The aim is to find the strain along [110] under uniaxial stress at which TiAl2Pt (Heusler) has a uniaxial stress of 1.5 GPa, to within 0.1 GPa. Calculations were carried out with PBE in the unnamed plane-wave code. Runs can be carried out at -1, -0.5, +0.5 and +1 % and at no other settings.

A first calculation at -0.5 % gives a value of -0.7 GPa. The result up to this point is too low. Given that more stretching needs more tensile stress, the setting +0.5 % is taken next, and it gives 0.7 GPa. A straight line through the last two runs reaches the target at about +1.07 %. The nearest available setting, +1 %, gives 1.5 GPa. The result is within the tolerance, so no further runs are needed. The search required three runs in total.